### Minimum direct gap across crystals that contain antimony: search for a target value

The task was to identify, among 9 crystals that contain antimony, a crystal with a minimum direct gap of 3.99 eV ± 0.05 eV. I calculated candidates one by one using r2SCAN+rVV10 in VASP 6.6.1. I took the structures from an earlier relaxation at the LDA level. The table below lists the mean atomic mass of each candidate, which was already known.

| candidate | structure | mean atomic mass (u) |
|---|---|---|
| B3SbAsP | Imm2 | 43 |
| Li2TaSbO6 | C2/m | 41 |
| In4Sb2AsP | I-4 | 101 |
| GaAlSb2 | Cm | 85 |
| AlIn6Sb3As4 | Imm2 | 99 |
| Al6Sb2As3P | Pmm2 | 55 |
| In3SbAsP | Imm2 | 95 |
| Al3SbAsP | Imm2 | 51 |
| Ga3SbAsP | Imm2 | 73 |

For crystals that contain antimony, earlier results show that a higher mean atomic mass mostly goes with a smaller minimum direct gap, and I choose the next candidate on that basis. I started with Al3SbAsP and obtained 1.54 eV. To bring the value up, I picked Li2TaSbO6, with a lower mean atomic mass (41 u), and got 3.98 eV. This is the crystal the search was meant to find, and no further candidates need checking.